Problem: which of 15 crystals of two elements has an effective hole mass of 1.10 mₑ, to within 0.20 mₑ? We calculate the effective hole mass with GLLB-SC in GPAW, one candidate at a time. We did not relax the structures again, since they had already been relaxed with r2SCAN+D3(BJ). Previous calculations have already given the band gap of all candidates, summarised below.

```
candidate  structure  band gap (eV)
AlSe           P-6m2           2.27
PBr3            P6_3           4.78
ScCl3            R-3           6.30
TeCl2         rutile           1.96
GaSe             R3m           1.75
CuI             P3m1           3.12
ZrI4            P2/c           3.09
ZrS2       CdI2 type           1.95
GaS            P-6m2           2.74
GaSe          P6_3mc           1.74
PtO2       CdI2 type           2.40
Bi2O3          Fd-3m           5.00
InSe           P-6m2           1.01
AlSe            C2/m           2.41
PbI2          P6_3mc           3.78
```

Among crystals of two elements, a larger band gap has so far mostly gone with a larger effective hole mass. This guides the choice of the next candidate. We start with ZrI4 and obtain 0.71 mₑ. With the value too low, the next choice is PbI2, which has a larger band gap of 3.78 eV and gives 1.09 mₑ. We have found the crystal we were looking for, after two runs.